Finding the pressure that gives NaMgAs (P4/nmm) the wanted mean nearest-neighbour distance

For NaMgAs (P4/nmm) I looked for the pressure that gives a mean nearest-neighbour distance of 2.7583 Å, accepting a deviation of up to 0.0020 Å. The calculations were done with PET-OMAD-S in UPET. The settings open to me are 0, 0.5, 1 and 2 GPa. Nothing in between can be run.

Starting point: 0 GPa, with a result of 2.7774 Å. It is known that pressure usually brings the atoms closer together. The value I have is too high, so I stepped to 1 GPa on the appropriate side and obtained 2.7538 Å. Somewhere between 0 GPa and 1 GPa the result should pass the target. At 0.5 GPa, inside that range, I get 2.7649 Å. No setting meets the target. The target of 2.7583 Å lies between the results for 0.5 GPa and 1 GPa, which are neighbours, but neither is within tolerance. The closest is 1 GPa with 2.7538 Å. A straight line between the two results reaches 2.7583 Å at about 0.80 GPa.